**Effective hole mass search among crystals that contain titanium**

Task: find which of 17 crystals that contain titanium has an effective hole mass of 3.04 mₑ, within 0.06 mₑ. Effective hole mass calculated one candidate at a time with LDA in SIESTA. Geometry from a prior relaxation with PBE.

Candidates with their minimum direct gap, as calculated before:

| candidate | structure | minimum direct gap (eV) |
|---|---|---|
| SrCaTiO4 | I4mm | 2.05 |
| Li5TiP3 | C2/c | 0.77 |
| Ba2TiSnO6 | P4/mmm | 1.64 |
| Ba2ZrTiO6 | P4/mmm | 2.19 |
| ZrTiSi2O8 | I-4m2 | 2.48 |
| BaTiAl2O6 | P4/mmm | 0.83 |
| ZrTiO4 | I4_1/amd | 3.24 |
| ZrTiPb2O6 | Amm2 | 2.18 |
| TiSiO4 | P-42_1m | 1.40 |
| HfTiSi2O8 | I-4m2 | 2.56 |
| Ba2SrTi3O9 | Pm | 2.72 |
| TiSiC2 | P6_3mc | 0.96 |
| Ca2TiSnO6 | P4/mmm | 2.38 |
| ZrTiGe2O6 | P4/mmm | 1.45 |
| Hf3TiO8 | Pmm2 | 2.76 |
| Hf3Ti3N8 | Imm2 | 0.89 |
| KScTi2O6 | Amm2 | 3.04 |

Earlier results for crystals that contain titanium show that a larger minimum direct gap mostly goes with a larger effective hole mass. This guides the choice of candidates here.

Start with Ba2TiSnO6: 1.27 mₑ.

To bring the result up, ZrTiO4 is calculated next, with a larger minimum direct gap of 3.24 eV. It gives 3.07 mₑ.

This is the crystal sought. Search closed.